A search by minimum direct gap among crystals that contain lead

We search 14 crystals that contain lead for a minimum direct gap of 1.659 eV, within 0.200 eV. The calculations use HSE06@PBE in GPAW. One candidate is done at a time. A relaxation with r2SCAN preceded these calculations. Known beforehand: the mean atomic mass of every candidate.

```
candidate              mean atomic mass (u)
ZrSnPb2Se6 (Cm)                      109.82
MoPb2O5 (C2/m)                        73.79
Ba2WPbO6 (I4/m)                       76.17
PbTe (P6_3/mmc)                      167.40
CdWPb2O6 (Imm2)                       80.66
SnPb2Te2Se (P-3m1)                   144.55
GePbTeS (R3m)                        109.87
Zn2Pb3Se2S3 (Cm)                     100.65
ZnCd3PbTe4Se (C222)                  119.92
BaZr2PbO6 (P4/mmm)                    62.30
Cd2PbTe2Se (Cm)                      127.70
SrSn2PbO6 (P-6m2)                     62.82
BaNb2Al2Pb3O12 (I4mm)                 59.53
PbF2 (P4_12_12)                       81.73
```

Earlier results for crystals that contain lead show a trend. Those with a higher mean atomic mass mostly have a smaller minimum direct gap. This guides the choice. The first candidate is SnPb2Te2Se. Its minimum direct gap comes out at 0.655 eV. The result is below the target. So the next pick is Cd2PbTe2Se, with a lower mean atomic mass of 127.70 u. It gives 1.436 eV. Linear estimate from the last two results: a mean atomic mass of about 122.89 u. The nearest remaining candidate is ZnCd3PbTe4Se (119.92 u). Result: 1.245 eV. ZnCd3PbTe4Se breaks the rule of thumb. Its result lies further from the target. Other factors besides the mean atomic mass matter. The search continues. Since the result is too low, the next candidate has a lower mean atomic mass. This is GePbTeS, with 109.87 u. Its result: 1.150 eV. With GePbTeS the result got worse, not better. So the mean atomic mass is not the whole story. The search continues. Since the result is too low, the next candidate has a lower mean atomic mass. This is Zn2Pb3Se2S3, with 100.65 u. Its result: 1.938 eV. The last two results define a straight line. It meets the target near a mean atomic mass of 103.91 u. Closest left: ZrSnPb2Se6, at 109.82 u, giving 1.575 eV. The tolerance is met, so this is the crystal we wanted.